Among 15 crystals that contain magnesium, we search for a minimum direct gap of 2.1 eV, with a tolerance of 0.2 eV. The minimum direct gap is calculated for one candidate after another, with LDA in FLEUR. The crystal structures were relaxed with PBE before these calculations. We already know the mean atomic mass for all candidates. The table shows these values.

| candidate | mean atomic mass (u) |
|---|---|
| MgCd3S4 (Amm2) | 61.2 |
| MgCd2Te2Se (P3m1) | 97.2 |
| LiMgH3 (R3c) | 6.9 |
| SrMgSO (R3m) | 40.0 |
| KLaMgTeO6 (F-43m) | 42.6 |
| MgCd2Se2S (Imm2) | 73.2 |
| Mg2SnO4 (Imma) | 33.0 |
| MgO (wurtzite) | 20.2 |
| MgCd3Te2Se2 (P3m1) | 96.8 |
| MgCdSe2 (R3m) | 73.7 |
| Mg2PbSe2S (P-3m1) | 74.3 |
| Mg2Ge (antifluorite) | 40.4 |
| MgCd2HgTe4 (Cm) | 120.0 |
| MgO (rock salt) | 20.2 |
| MgF2 (Pbcn) | 20.8 |

The choice was guided by earlier results for crystals that contain magnesium. In that group, those with a higher mean atomic mass mostly have a smaller minimum direct gap. First we calculate MgCd2Te2Se. It gives 0.3 eV. The value is too low, so the next crystal needs a lower mean atomic mass. We try MgCd3S4 (61.2 u) and get 1.2 eV. A linear estimate from the last two results gives a mean atomic mass of about 25.2 u. MgF2 is the closest of the remaining candidates, with 20.8 u. It gives 6.7 eV. The last two results give a linear estimate of about 54.6 u for the mean atomic mass. Among those left, KLaMgTeO6 is nearest, at 42.6 u. It gives 2.1 eV. This is within the tolerance of the target. So this is the crystal we were looking for.